The goal is a maximum zone-centre phonon frequency without LO shift of 331 cm⁻¹, within 7 cm⁻¹, among 10 crystals that contain rhodium. We calculate candidates one by one with r2SCAN in the unnamed code. We start from the mean atomic mass, already known for all candidates:

```
candidate          mean atomic mass (u)
TiNbRhMo (F-43m)                     85
Al2RhMo (P4/mmm)                     63
Al4Ni3Rh (P4/mmm)                    48
LiSc2Rh (Heusler)                    50
Pt2RhIr (P3m1)                      171
Ta2Al5Rh (P4/mmm)                    75
TiMnRhGe (F-43m)                     70
RhAs2 (P2_1/c)                       84
Al2RhIr (P3m1)                       87
VRh (CsCl type)                      77
```

Earlier results for crystals that contain rhodium suggest a rule of thumb. If the mean atomic mass is higher, the maximum zone-centre phonon frequency without LO shift is mostly lower, and this steers the search.

We begin with VRh and obtain a maximum zone-centre phonon frequency without LO shift of 183 cm⁻¹.

Since the value is too low, we try Al4Ni3Rh, which has a lower mean atomic mass (48 u). It gives 405 cm⁻¹.

From the last two points, a straight line gave about 58 u for the mean atomic mass at the target. Al2RhMo, with 63 u, was nearest among those left and gave 399 cm⁻¹.

We need a lower result, so we take Ta2Al5Rh, with a higher mean atomic mass of 75 u. The calculation gives 350 cm⁻¹.

No untried candidate lies in the range the search now points to. The results and the search rule call for a mean atomic mass between 75 u and 77 u. The closest we get is 350 cm⁻¹, for Ta2Al5Rh, so the search ends without a match.